Calculations with GPAW 26.7.0 at the HSE06@PBE level are used to find the pressure at which ZnS (zinc blende) has a minimum direct gap of 3.337 eV ± 0.020 eV. Crystal structures were relaxed with PBE before these calculations. Calculations are available only at 0, 1.5, 3 and 6 GPa.

Run 1: 0 GPa, result 3.134 eV. Result of the first run, at an extreme setting: too low. Settings on one side are therefore excluded, and 1.5 GPa is run next. It gives 3.242 eV. From the last two points, a straight line predicts the target at about 2.8 GPa. Running at 3 GPa, the nearest available value, gives 3.341 eV. This value meets the target within the tolerance, and the search is finished after three runs.